Using MACE-MPA-0 in MACE, the Debye temperature is calculated candidate by candidate until one of the 13 crystals that contain tin comes within 20.00 K of 369.64 K. The mean atomic mass is already known for every candidate and is listed below.

\begin{tabular}{lrr}
\hline
candidate & structure & mean atomic mass (u) \\
\hline
Ge7Sn2Pb3 & P3m1 & 114 \\
Si5SnC6 & P3m1 & 28 \\
Cu4Hg2GeSnSe8 & Amm2 & 92 \\
ZrSiSn2O8 & C2/m & 40 \\
Ca3Ti2SnO9 & Amm2 & 32 \\
Ba2TaSnO6 & Fm-3m & 67 \\
SiGe2SnO8 & P2/m & 35 \\
Ba2NbSnO6 & I4/m & 58 \\
LiCuSn & P6\_3/mmc & 63 \\
Cu3Au5Sn8 & C2/m & 133 \\
Sn3SeS2 & P-3m1 & 83 \\
Ni2AgSn & Pmm2 & 86 \\
Mg4SiSnO8 & P3m1 & 27 \\
\hline
\end{tabular}

The choice of candidates follows a pattern seen in earlier results for crystals that contain tin: a higher mean atomic mass mostly comes with a lower Debye temperature.

For ZrSiSn2O8, the first candidate, the result is 606.25 K.

With the result too high, Sn3SeS2 follows, having a higher mean atomic mass of 83 u. It gives 219.15 K.

Following a straight line through the previous two results, a mean atomic mass of about 66 u should hit the target. The candidate nearest to that is Ba2TaSnO6 (67 u), giving 387.98 K.

That makes it the crystal sought, and the search stops after three runs.